# Setting the mean nearest-neighbour distance of Li2Te (antifluorite) by adjusting the strain along [111] under uniaxial stress

The aim of this search is to find the strain along [111] under uniaxial stress at which the mean nearest-neighbour distance of Li2Te (antifluorite) reaches 2.8147 Å, within 0.0006 Å. The question is answered with PET-MAD-S 1.6 calculations in UPET. Runs can be carried out only at -1.2, 0, +1.2 and +2.4 %, so the answer has to be found among these settings.

At 0 %, the first run gives a value of 2.8126 Å. Stretching a crystal usually moves its atoms apart, as is known from physics. With the current value too low, this fixes the side on which the next setting lies, and +2.4 % was therefore run. Its result was 2.8162 Å. A linear estimate from the last two points puts the target at roughly +1.4 %. The next run is therefore made at +1.2 %, the nearest available setting, and gives 2.8148 Å. This is close enough to the target to end the search, which took three runs in total.

All runs described in this section appear in the following table, listed in the sequence in which they were made.

| strain (%) | mean nearest-neighbour distance (Å) |
|---|---|
| 0 | 2.8126 |
| 2.4 | 2.8162 |
| 1.2 | 2.8148 |